Matching a desired surface energy across films that contain magnesium

We seek, among 13 films that contain magnesium, a crystal whose surface energy equals 1.250 J/m² to within 0.060 J/m², calculating the surface energy of each candidate in turn with UPET using PET-OMat-S. For each of the candidates, the mean nearest-neighbour distance has already been calculated in earlier work, and these values are collected in the table below.

```
candidate          crystal structure    film  mean nearest-neighbour distance (Å)
MgZnTe2(11-20)                  P3m1   8.8 Å                                2.672
MgZnSeS(11-20)                  P3m1   4.1 Å                                2.337
MgPb2Te2Se(110)                 I4mm   9.4 Å                                2.924
Mg2Sn(111)              antifluorite  15.6 Å                                2.908
Mg4SiGe(11-20)                  R-3m  11.2 Å                                2.729
MgHfN2(110)                    I-42d   6.9 Å                                2.019
MgGeN2(11-20)                   P3m1   4.8 Å                                1.861
MgScGe2(010)                    Amm2   8.1 Å                                2.680
MgNiO2(10-10)                   R-3m   3.5 Å                                2.004
Mg3Bi2(11-20)                  P-3m1   9.4 Å                                2.951
Mg3ZnO4(010)                    C2/m   6.0 Å                                2.009
MgFeF4(100)                     Cmmm   6.7 Å                                2.012
Mg2Zn3CdO6(10-10)               P31m  14.9 Å                                1.982
```

Since earlier results for films that contain magnesium show that those with a larger mean nearest-neighbour distance mostly have a lower surface energy, the mean nearest-neighbour distance of each candidate offered a guide to where its surface energy would lie.

1. The search starts with MgZnSeS(11-20), for which the calculation gives 0.344 J/m².
2. Too low a result leads next to MgGeN2(11-20), whose mean nearest-neighbour distance of 1.861 Å is smaller, and the calculation gives 1.244 J/m².

The crystal thus satisfies the requirement, and the search concluded after two runs.